Calculations in VASP 6.6.1 with r2SCAN+D3(BJ) give the effective hole mass of one candidate at a time. The search covers 11 crystals that contain lithium. The target is 0.687 mₑ, within 0.060 mₑ.

From earlier calculations, we already have the band gap for each candidate:

| candidate | structure | band gap (eV) |
|---|---|---|
| LiAg3Cl4 | Pm-3m | 1.63 |
| LiAuCl2 | R-3m | 1.25 |
| LiAg3Br4 | Pm-3m | 1.38 |
| NaLiC2 | Imm2 | 3.76 |
| LiAgCl2 | P4/mmm | 1.92 |
| NaLiSi4N6 | Cm | 5.39 |
| Li3AgCl4 | Pm-3m | 2.29 |
| LiAgCl2 | R-3m | 3.13 |
| LiLa4AuO8 | Cmmm | 2.08 |
| Li2TeO3 | Cmm2 | 2.80 |
| LiSbSe2 | R-3m | 0.85 |

We can use a trend here. Earlier results for crystals that contain lithium show that the effective hole mass is mostly larger where the band gap is larger. This points to the next candidate.

Candidate one is Li2TeO3. Its calculated effective hole mass is 1.268 mₑ. That is too high. So a crystal with a smaller band gap comes next: LiLa4AuO8, whose band gap is 2.08 eV. It gives 4.514 mₑ. The result for LiLa4AuO8 moved away from the target. The rule of thumb failed here. Band gap is not all that counts. The search goes on. To bring the value down, the next candidate is LiAuCl2, with a smaller band gap of 1.25 eV. It gives 0.891 mₑ. Above target, so the search turns to a smaller band gap. LiSbSe2 has 0.85 eV and gives 0.658 mₑ. The result matches 0.687 mₑ within the tolerance. The search among the crystals stops here.